**Search for the biaxial strain in the (0001) plane that gives GaInO3 (R32) a target volume per atom**

For GaInO3 (R32), the biaxial strain in the (0001) plane is varied until the volume per atom equals 11.977 Å³ within 0.030 Å³. All runs use PBE in VASP. Calculations are possible at -2.4, -1.2, 0, +1.2 and +2.4 % and at no other setting.

At -2.4 %, the first result is 11.337 Å³. The value so far is too low. Since stretching a crystal usually gives it more volume, 0 % was run next. It gave 11.647 Å³. A straight line through the two latest results meets the target at about +2.6 %. The setting +2.4 % is taken as nearest and gives 11.969 Å³. This is close enough to the target. The search was completed in three runs.

For reference, the runs are tabulated below in the order in which they were made.

| strain (%) | volume per atom (Å³) |
|---|---|
| -2.4 | 11.337 |
| 0 | 11.647 |
| 2.4 | 11.969 |